Which of 14 films that contain tellurium has an electron affinity of 3.880 eV, within 0.060 eV? The electron affinity is calculated for one candidate at a time. The calculations use PBE in Quantum ESPRESSO. Each candidate's band gap comes from an earlier calculation. The table gathers these values.

\begin{tabular}{lrrr}
\hline
candidate & crystal structure & film & band gap (eV) \\
\hline
CdPbTe2(100) & Pmn2\_1 & 9.1 Å & 0.8 \\
CdGe2Te3(11-20) & – & 13 Å, Cd at the surface & 0.5 \\
SrMgTeSe(11-20) & R3m & 6.5 Å & 1.8 \\
Zn5TeSeS3(100) & Imm2 & 8.0 Å & 1.4 \\
Cd3Hg2Te4Se(100) & I-4m2 & 4.6 Å & 1.4 \\
MgTe(10-10) & wurtzite & 8.0 Å & 2.5 \\
MgCd4TeS4(100) & I-4m2 & 4.3 Å & 1.6 \\
Te5Se(100) & P2 & 5.8 Å & 0.6 \\
MgZnTe2(110) & Pmc2\_1 & 3.9 Å & 2.5 \\
Y2Te2O(11-20) & P-6m2 & 8.0 Å & 0.9 \\
HgTe(110) & zinc blende & 4.7 Å & 1.2 \\
Cd5Te2Se2S(11-20) & R3m & 8.9 Å & 1.3 \\
MgZn4Te4Se(100) & Imm2 & 6.5 Å & 1.4 \\
CdSnTe3(11-20) & R3m & 6.5 Å & 0.3 \\
\hline
\end{tabular}

Earlier results cover films that contain tellurium. In them, the electron affinity is mostly smaller where the band gap is larger. This helps decide which candidate to try.

1. The first candidate is MgTe(10-10). Its electron affinity comes out at 3.339 eV.
2. The value falls short. So the search moves to a smaller band gap. Next is SrMgTeSe(11-20), with 1.8 eV. It yields 2.520 eV.
3. This step went the wrong way. SrMgTeSe(11-20) was chosen for its band gap, but the result moved away. The band gap alone does not decide. The search continues. To raise the result, CdGe2Te3(11-20) is taken next, with a smaller band gap of 0.5 eV. It gives 4.242 eV.
4. Use a straight line through the two latest results. It suggests a band gap of about 0.8 eV. The nearest candidate left is CdPbTe2(100), at 0.8 eV. It gives 4.252 eV.
5. CdPbTe2(100) shows the limits of the guide. Its result is further from the target. The band gap does not explain everything. The search goes on. To lower the result, we pick HgTe(110), whose band gap is larger at 1.2 eV. The calculation gives 3.828 eV.

This is the crystal we were looking for.